Which biaxial strain in the (0001) plane brings the volume per atom of GaInSbN (P3m1) to 22.263 Å³, within 0.030 Å³? PET-OMat-S calculations in UPET 0.3.1 give the answer. The only available settings are -1, -0.5, 0, +0.5 and +1 %.

A first run at 0 % yields 22.404 Å³. Because stretching a crystal usually gives it more volume, a value that is too high points to −0.5 % as the next setting. It gives 22.258 Å³. With this result inside the tolerance, the search is complete.